Using the unnamed code at the r2SCAN level, I search 9 crystals of space group Pm for an electronic permittivity of 4.999, with a tolerance of 0.100, calculating one candidate at a time. The table gives the minimum direct gap of every candidate, as obtained in earlier calculations.

```
candidate   minimum direct gap (eV)
Zr2As3PS12                    1.606
TaNbV2O10                     2.226
Mg4Te3Se                      2.706
Ge5SnN8                       2.057
Si3Ge3N8                      3.940
Al7GaP8                       2.190
Mg4ClF7                       5.136
GaAl3N4                       4.146
Si7SnC8                       1.932
```

In earlier results for crystals of space group Pm, candidates with a larger minimum direct gap mostly showed a lower electronic permittivity. I choose the next candidate accordingly.

I begin with Si7SnC8 and find an electronic permittivity of 6.959.

With the result above the target, I move to Si3Ge3N8, whose minimum direct gap of 3.940 eV is larger. The calculation gives 4.359.

Too low. A crystal with a smaller minimum direct gap comes next, namely Mg4Te3Se at 2.706 eV, which gives 4.823.

From a linear estimate based on the last two results, I expect the target near a minimum direct gap of 2.238 eV. The nearest remaining candidate is TaNbV2O10, at 2.226 eV, which yields 5.063.

This crystal is the one sought, as its value is close enough to 4.999 to meet the tolerance.